Finding a crystal with a set band gap among crystals that contain magnesium

We searched 15 crystals that contain magnesium for a band gap of 2.70 eV within 0.10 eV, running r2SCAN+D3(BJ) in GPAW on one candidate at a time. Structural relaxation had been done separately, with PBEsol.

For guidance, the mean atomic mass was already available for every candidate, as listed.

| candidate | structure | mean atomic mass (u) |
|---|---|---|
| Mg3SeS2 | I-4m2 | 36.00 |
| MgCdSe2 | P3m1 | 73.66 |
| MgZnCd2O4 | P3m1 | 47.31 |
| MgF2 | fluorite | 20.77 |
| MgZnPI | P3m1 | 61.89 |
| Mg3Sb2 | P-3m1 | 63.29 |
| MgHgS2 | P6_3mc | 72.25 |
| Mg2HgSeS2 | P3m1 | 65.38 |
| MgBeCdS3 | P3m1 | 40.32 |
| MgCdHgS3 | P3m1 | 72.25 |
| NaMgSb | P4/nmm | 56.35 |
| Mg2Zn2Te3Se | Pm | 80.14 |
| MgAl3GaCdO8 | R3m | 29.67 |
| MgGa4CdO8 | F-43m | 38.83 |
| Mg2SnO4 | spinel | 33.05 |

We relied on a trend seen earlier for crystals that contain magnesium, where those with a higher mean atomic mass mostly had a smaller band gap. For the first candidate, MgZnPI, the band gap came out as 1.32 eV. To bring the value up, we picked MgBeCdS3, with a lower mean atomic mass of 40.32 u, and obtained 2.70 eV. This was the crystal the search had been looking for, found after two runs.